## On the pressure required for a prescribed density of GeSn (I-4m2)

Calculations with PET-OMAD-S in UPET are used to find the pressure at which the density of GeSn (I-4m2) is 7.587 g/cm³, within 0.030 g/cm³. Runs can be performed at 0, 2, 4 and 6 GPa and at no other settings.

Starting at 0 GPa, the calculation returns 7.049 g/cm³. The current value is too low. It is known that pressure raises the density. The search therefore moves to 2 GPa, which yields 7.250 g/cm³.

Linear estimation from the last two results places the target near 5.4 GPa. The closest setting available is 6 GPa, where the value is 7.606 g/cm³. This value meets the target of 7.587 g/cm³ within the tolerance, and no further run is needed.